This section reports on a search for the pressure at which CaCuSO (Pmmm) attains a change in volume per atom of -5.4 %, with a tolerance of 0.7 %. All runs use MACE-MPA-0 in MACE. It should be noted that results can be obtained only at 5, 10, 15 and 20 GPa.

The initial run was made at 20 GPa and produced -18.8 %. The starting setting was the most extreme one available. Its value fell short of the target. Settings on the far side do not exist, so the search moved the other way. With 15 GPa, the value is -15.3 %. On a straight-line estimate through the last two results, the target lies at about 0.9 GPa. The next run was therefore made at 5 GPa, the nearest possible setting, and gave -5.7 %. The tolerance is met, and the search is accordingly closed.